**Search among crystals that contain titanium for a crystal with a specified shear modulus**

We searched 10 crystals that contain titanium for a crystal whose shear modulus equals 79.74 GPa to within 3.00 GPa, calculating one candidate at a time with PET-OMAD-S in UPET.

The volume per atom of each candidate, known from earlier calculations, is listed below.

| candidate | structure | volume per atom (Å³) |
|---|---|---|
| ZrTi6N7 | C2/m | 9.7 |
| ZrTiSi2 | P-6m2 | 17.5 |
| TiAl4Mo | C2/m | 15.1 |
| ZrTi3C4 | Pm-3m | 10.7 |
| Ti2NbN2 | R3m | 11.3 |
| HfTi2N3 | Immm | 10.1 |
| TiAl4Cu | I4/mmm | 18.2 |
| TiMo2N3 | P2/m | 9.7 |
| ZrTi2N3 | Immm | 10.2 |
| ZrHf2TiN4 | Cm | 11.0 |

Earlier results for crystals that contain titanium showed that those with a larger volume per atom mostly had a lower shear modulus. This guided the choice of candidates.

Starting with Ti2NbN2, we obtained 90.53 GPa. The result was too high, so a crystal with a larger volume per atom was chosen next: TiAl4Mo, with a volume per atom of 15.1 Å³. It gave 79.16 GPa. With this result, the crystal that was looked for had been found.